This record follows a search through 16 crystals that contain tin for a longitudinal speed of sound of 2.8 km/s, within 0.1 km/s. Each candidate is calculated in turn with LDA, using GPAW 26.7.0. The table below gives the mean atomic mass of every candidate, which is known beforehand.

| candidate | mean atomic mass (u) |
|---|---|
| MgNi2Sn (Heusler) | 65.10 |
| SnSe (rock salt) | 98.84 |
| LiAlSn (half-Heusler) | 50.88 |
| SnTe (rock salt) | 123.16 |
| Sr2TiSnO6 (Fm-3m) | 43.78 |
| LiMgRhSn (F-43m) | 63.22 |
| Sc6InSnB2 (Fm-3m) | 52.49 |
| Ba2TiSnO6 (Fm-3m) | 53.72 |
| Si3SnC4 (P-43m) | 31.38 |
| Pd3Sn (Cu3Au type) | 109.49 |
| LiAuSn2 (P-3m1) | 110.33 |
| Ni3Sn (Cu3Au type) | 73.70 |
| Si2Ge3Sn (I-4m2) | 65.46 |
| Si5Sn3 (P-4m2) | 62.07 |
| Si7Sn (P-43m) | 39.41 |
| Li2ZnSnS4 (I-42m) | 40.78 |

In earlier results for crystals that contain tin, the longitudinal speed of sound was mostly lower when the mean atomic mass was higher. The next candidate is chosen with this in mind.

1. For the first candidate, Sc6InSnB2, the longitudinal speed of sound comes out as 6.3 km/s.
2. The value is too high, which points to a higher mean atomic mass. The next choice, LiAuSn2 at 110.33 u, yields 2.8 km/s.

So this is the crystal that was looked for, and no further candidates need to be checked.